Which of 14 crystals of space group I4/mmm has an effective electron mass of 0.50 mₑ, within 0.01 mₑ? We calculate the effective electron mass for one candidate at a time, using PBEsol in VASP. Before we begin, it helps to see what is known. Earlier calculations give the following band gaps for the candidates.

| candidate | band gap (eV) |
|---|---|
| Rb2CdI4 | 1.6 |
| K2Li2I2O | 2.8 |
| In2CdF4 | 2.3 |
| Rb2CdCl4 | 3.2 |
| Ba8Sb4H2O | 0.5 |
| Ag2SnBr4Cl2 | 0.9 |
| K2Na3Cl5 | 4.8 |
| Al2Cl5F | 0.8 |
| Ba3SO2 | 1.7 |
| In2Pb3O5F2 | 1.9 |
| Ba3SeO2 | 1.6 |
| SrC2 | 1.4 |
| Cs2SnBr4Cl2 | 1.4 |
| Ba3TeO2 | 1.2 |

A trend from earlier results guides the choice. Among crystals of space group I4/mmm, those whose band gap is larger mostly have an effective electron mass that is larger.

We start the search with Ba3SO2 and obtain 0.42 mₑ.

That is too low, so next we pick a crystal with a larger band gap: In2CdF4, at 2.3 eV. It gives 0.50 mₑ.

This is within the tolerance of the target, so this crystal is the one we were looking for.